Which of 16 point defects in crystals that contain silicon has a substitution energy of 1.1 eV, within 0.2 eV? We calculate the substitution energy for one candidate at a time, with PET-OMat-S in UPET.

The table below shows the distance to the site's neighbours for each candidate, taken from earlier calculations.

| candidate | crystal structure | defect | mean distance to neighbours (Å) |
|---|---|---|---|
| Si3GeO8 | P2/m | Ga-doped, cell of 48 atoms | 1.948 |
| NbSi2 | P6_422 | Zr-doped, cell of 27 atoms | 2.766 |
| ZnCu2SiTe4 | I-42m | Sn-doped, cell of 32 atoms | 2.806 |
| Si5GeN8 | I-4 | Ga-doped, cell of 28 atoms | 1.923 |
| NiPtSi | P-62m | As-doped, cell of 27 atoms | 2.585 |
| Zn2Cd2SiGeS8 | C2/m | Sb-doped, cell of 56 atoms | 2.688 |
| W2Si3Ge | I4_1md | Ga-doped, cell of 24 atoms | 2.685 |
| Zr2Hf2Si4Se3S | I4mm | As-doped, cell of 48 atoms | 2.710 |
| Pt2SiGe | P2_1/m | Ga-doped, cell of 32 atoms | 2.697 |
| Si5Ge | P-3m1 | In-doped, cell of 48 atoms | 2.531 |
| Si3Ge3N8 | R-3m | Bi-doped, cell of 28 atoms | 2.165 |
| Si6GeSn5 | P3m1 | Sb-doped, cell of 36 atoms | 2.711 |
| SiSn | R-3m | Co-doped, cell of 28 atoms | 2.420 |
| PdPtSi | half-Heusler | Ge-doped, cell of 24 atoms | 2.539 |
| NbSiAs | P4/nmm | V-doped, cell of 24 atoms | 2.657 |
| Si2Ge | P3m1 | P-doped, cell of 24 atoms | 2.382 |

Earlier results for point defects in crystals that contain silicon show that those with a larger distance to the site's neighbours mostly have a lower substitution energy. We use this to guide the choice.

The search begins with Bi-doped Si3Ge3N8, at a substitution energy of 5.2 eV.

Above the target. Next comes Sn-doped ZnCu2SiTe4, with a larger distance to the site's neighbours of 2.806 Å. It gives -0.3 eV.

A straight line through the two latest results points to a distance to the site's neighbours near 2.643 Å. The remaining candidate closest to this is V-doped NbSiAs (2.657 Å). The calculation yields 0.6 eV.

The linear estimate gives a distance to the site's neighbours of about 2.574 Å. Of the crystals left, As-doped NiPtSi lies nearest, at 2.585 Å. We get 1.2 eV.

This crystal fits the target of 1.1 eV. We end the search here.